The question addressed here is which share of Ga replaced by Se gives GaP (zinc blende) a lattice parameter a of 5.4524 Å, to within 0.0030 Å. Runs are carried out with PBEsol in the unnamed code. It should be borne in mind that the workflow permits runs at 0, 3.7, 6.25 and 12.5 % alone.

At 0 %, the starting point, the result is 5.4385 Å. The first run was made at one end of the range of settings, and its value came out too low. Only settings on one side of it therefore remain, so 6.25 % was run next, giving 5.4680 Å. The last two points, joined by a straight line, meet the target at around 2.9 %. Taking the nearest available setting, 3.7 %, the result is 5.4540 Å. This falls within tolerance, so the search is complete after three runs.